The question considered here is which biaxial strain in the (0001) plane brings the strain normal to the plane of LiNiO2 (R-3m) to 0.53 %, to within 0.10 %. It is answered by calculations in Quantum ESPRESSO with PBE. Runs were possible at -1.5, -0.75, +0.75 and +1.5 % only, and the discussion below is confined to these settings.

As a starting point, the calculation at +1.5 % gives −0.95 %. At +0.75 %, the calculation gives −0.49 %. This setting was selected because the preceding value was too low and because a crystal that is stretched in a plane usually gets thinner across it. Drawing a straight line through the two most recent results, the target would be met at approximately −0.91 %. The calculation is therefore made at −0.75 %, the nearest available setting, and gives 0.49 %. As this value is within the tolerance of the target, the search is concluded, having required three runs in total.